Using r2SCAN in VASP, we look for the share of Ag replaced by Na that brings the volume per atom of Ag2GeS3 (Cmc2_1) to 22.7 Å³, with a tolerance of 0.1 Å³. The available settings are limited to 0, 25, 50, 75 and 100 %.

The first run, at 50 %, gives 23.6 Å³. That is too high, and a single run doesn't tell us which way to go, so a second run is made at 25 %. It gives 22.9 Å³. Still short of the target, though closer. Going further, to 0 %, we obtain 22.3 Å³. The search ends without a match. The target of 22.7 Å³ falls between the results of the neighbouring settings 0 % and 25 %, yet both miss it by more than the tolerance. Of the two, 25 % comes closest with 22.9 Å³. Drawing a straight line between them puts the target at about 17 %.